## Screening crystals of space group Pmmm that contain nickel for a target Debye temperature

Here the question is which of 10 crystals of space group Pmmm that contain nickel reaches a Debye temperature of 429 K, give or take 3 K. The Debye temperature is computed for one candidate at a time, with MEAM in LAMMPS. From earlier calculations we already know the volume per atom of every candidate, as the following table shows.

| candidate | volume per atom (Å³) |
|---|---|
| Mn2CoNi | 11.545 |
| Mn3Co2Ni7 | 11.275 |
| MnFe2Co2Ni7 | 11.256 |
| MnFeNi2 | 11.600 |
| MnCoNi2 | 11.318 |
| Mn2FeNi5 | 11.444 |
| Mn2CoNi5 | 11.278 |
| Ni3Pd | 12.050 |
| Fe2Co3Ni3 | 11.270 |
| Fe2CoNi5 | 11.246 |

Among crystals of space group Pmmm that contain nickel, a larger volume per atom has mostly gone with a lower Debye temperature in earlier results. This guides which candidate to try next.

1. The search begins with MnFe2Co2Ni7, for which the Debye temperature is 469 K.
2. The result is too high. Going to a larger volume per atom leads us to MnFeNi2 (volume per atom 11.600 Å³), with a result of 429 K.

This crystal meets the target within the tolerance, and no further candidates need to be checked.